Adjusting the biaxial strain in the (001) plane to set the in-plane stress of MgGeO3 (C2/m)

For MgGeO3 (C2/m), the goal is an in-plane stress of -3.1 GPa within 0.6 GPa, and PBEsol calculations in VASP 6.6.1 are used to find the biaxial strain in the (001) plane that achieves it. Runs were possible at -3, -1.5, +1.5 and +3 % and at no other settings, which limits the question to these points.

We begin at +3 %, which yields 3.4 GPa. The value so far was too high. Because more stretching needs more tensile stress, the next run used +1.5 %, which gave 2.3 GPa. Continuing in the same direction, a run at -1.5 % gives -3.3 GPa, since the last step had not gone far enough. This lies within the tolerance, so the search ends here.